### Setting the volume per atom of MgO (rock salt) by means of biaxial strain in the (111) plane

The task is to find the biaxial strain in the (111) plane at which the volume per atom of MgO (rock salt) reaches 9.309 Å³, within 0.020 Å³. Calculations with rigid-ion Morse in LAMMPS answer this. Calculations are available only at -1.6, -0.8, 0, +0.8 and +1.6 %.

The search starts at 0 %. The result is 9.530 Å³.

A result that is too high calls for a change of setting. The change is chosen because stretching a crystal usually gives it more volume. -1.6 % is taken next. It yields 9.321 Å³. This value is close enough to the target. The search is complete.